Here we search for the strain along [001] under uniaxial stress at which the mean nearest-neighbour distance of LaC2 (I4/mmm) equals 1.743 Å to within 0.001 Å, using WC in SIESTA. Calculations are only available at the following settings: -0.8, 0, +0.8 and +1.6 %.

To begin with, we calculate at 0 % and get 1.753 Å. With the value too high at this point, the physics helps: stretching a crystal usually moves its atoms apart. Following that, the next setting is -0.8 %, which gave 1.743 Å. That is inside the tolerance for a target of 1.743 Å, so we stop after two runs.